Which of the crystals of three elements comes closest to the wanted elastic constant C11

This search runs through 11 crystals of three elements to find an elastic constant C11 of 342.6 GPa, allowing 10.0 GPa. Calculations with PBE in VASP are done for one crystal at a time.

Earlier calculations provide the following mean nearest-neighbour distance for the candidates.

```
candidate  structure  mean nearest-neighbour distance (Å)
BaLiBi         P-62m                                 3.34
Rb2TeBr6       Fm-3m                                 3.00
Hf3Si3N8          R3                                 1.81
MgHgTe2       P6_3mc                                 2.84
CdHgS2          P3m1                                 2.58
Al2CuRh       P4/mmm                                 2.60
LiIn2Pd      Heusler                                 2.88
ZrNbC2        P4/mmm                                 2.29
AlGa2N3        I-4m2                                 1.94
MoSiGe          I4mm                                 2.64
NaAg3Cl4       P-43m                                 2.63
```

For crystals of three elements, earlier results indicate that the elastic constant C11 is mostly lower where the mean nearest-neighbour distance is larger. This serves as a guide. Starting with MgHgTe2, the result is 53.1 GPa. This is too low, so a crystal with a smaller mean nearest-neighbour distance is next: AlGa2N3, with 1.94 Å. It gives 356.4 GPa. To bring the value down, a candidate with a larger mean nearest-neighbour distance is taken: ZrNbC2, at 2.29 Å. The result is 494.8 GPa. Contrary to the expected tendency, ZrNbC2 lies further from the target than before. The mean nearest-neighbour distance alone does not decide the outcome, and the search goes on. A value above the target calls for a larger mean nearest-neighbour distance. The choice is MoSiGe, whose mean nearest-neighbour distance is 2.64 Å, and its result is 338.3 GPa. The target was 342.6 GPa. This crystal meets it within the tolerance, so the search stops here.